**Search for the thickness of a film with (010) faces that yields a specified work function in NiPdSi2 (P2_1/m)**

The question addressed here is which thickness of a film with (010) faces yields a work function of 4.914 eV for NiPdSi2 (P2_1/m), within 0.010 eV. It is answered by LDA calculations in the unnamed code. Runs can be carried out at 5.1, 6.7, 8.4 and 10.1 Å and at no other settings.

The first calculation, at 5.1 Å, gives 4.803 eV.

A value that was too low was obtained at the extreme setting used first, so that only one side of the range was left to be searched. The calculation with 8.4 Å gave 4.993 eV.

Since the results at 5.1 Å and 8.4 Å bracket the target, an intermediate setting, 6.7 Å, is chosen. It yields 4.918 eV.

The target value, 4.914 eV, is thus reached within the tolerance, and the search was stopped.